The goal is the share of Li replaced by Na that brings the formation energy of Li8HfO6 (R-3) to −1.708 eV/atom, with a tolerance of 0.030 eV/atom. The runs use PBE in CP2K. The search is limited to the settings 0, 12.5, 62.5 and 100 %.

We start at 0 % and obtain −2.268 eV/atom.

Because the first run already sits at an extreme setting and its value is too low, the search can only move in one direction. The next run takes 12.5 % and yields −2.162 eV/atom.

A straight line through the two latest results meets the target near 66 %, so the next run uses 62.5 % and returns −1.920 eV/atom.

Since the last step did not go far enough, the next run lies beyond it, at 100 %, and gives −1.717 eV/atom.

The result matches the target of −1.708 eV/atom within the tolerance, and the search stops after four runs.